Using VASP 6.6.1 with r2SCAN, we calculate the minimum direct gap of 11 crystals that contain aluminium one at a time, until one reaches 1.18 eV within 0.10 eV.

The table below lists the mean nearest-neighbour distance for each candidate, as known from earlier calculations.

| candidate | structure | mean nearest-neighbour distance (Å) |
|---|---|---|
| Al3SbAs2 | I-4m2 | 2.5093 |
| Al2Ga4As3P3 | P1 | 2.3833 |
| MgAlInO4 | R3m | 1.9385 |
| AlGaB2N4 | Pm | 1.6459 |
| Al3InAs4 | P-43m | 2.4864 |
| Sc2AlInN4 | P-4m2 | 2.0463 |
| Sc3Al2BN6 | Amm2 | 1.8499 |
| AlInSbP | P-4m2 | 2.5496 |
| AlGa2In2P5 | R3m | 2.4077 |
| AlCl3 | P321 | 2.3358 |
| Al3Sb2P | I-4m2 | 2.5450 |

Guiding the search is a trend seen earlier in crystals that contain aluminium, whose members with a larger mean nearest-neighbour distance mostly show a smaller minimum direct gap.

We start with Sc2AlInN4, which gives 2.18 eV.

Above target, so we choose a larger mean nearest-neighbour distance. AlCl3 (2.3358 Å) gives 3.56 eV.

Against expectation, AlCl3 took the value away from the target. Clearly more than mean nearest-neighbour distance matters here, and the search goes on. With the result too high, we turn to AlInSbP, which has a larger mean nearest-neighbour distance (2.5496 Å). Result: 0.53 eV.

A straight line through the last two results puts the target at a mean nearest-neighbour distance of about 2.5037 Å. Of the candidates left, Al3SbAs2 comes nearest with 2.5093 Å, and it gives 1.60 eV.

The value lies above the target. Next is Al3Sb2P, whose mean nearest-neighbour distance of 2.5450 Å is larger, and it gives 1.19 eV.

That matches the target of 1.18 eV, and the search among crystals stops here.